Screening of crystals that contain palladium for a target mean nearest-neighbour distance

Calculations with PET-OMat-S in UPET are made, candidate by candidate, to find which of 11 crystals that contain palladium reaches a mean nearest-neighbour distance of 2.4458 Å within 0.0100 Å. For every candidate, the mean atomic mass is available in advance, as listed here.

| candidate | mean atomic mass (u) |
|---|---|
| CuPdSi3Ge (R3m) | 54 |
| AgPd2Sn (P-6m2) | 110 |
| MnFe4Ni8PdPt2 (Fmm2) | 78 |
| Mn3FeNiPd3 (Imm2) | 75 |
| Ag3Pd (I4/mmm) | 108 |
| Co2PdIrGe2 (P-6m2) | 94 |
| Ni7Pd2Sn3 (P3m1) | 82 |
| TaPd3 (I4/mmm) | 125 |
| K2PdF4 (I4/mmm) | 37 |
| PdPtGe (I-4m2) | 125 |
| LaPd2Sb2 (P4/nmm) | 119 |

For crystals that contain palladium, earlier results indicate that the mean nearest-neighbour distance is mostly larger where the mean atomic mass is higher. Candidates are chosen accordingly. The first candidate is Mn3FeNiPd3, with a calculated mean nearest-neighbour distance of 2.6232 Å. With the result too high, CuPdSi3Ge is calculated next, as its mean atomic mass of 54 u is lower. The value obtained is 2.4480 Å. This is the crystal that was looked for. The search is concluded after two runs.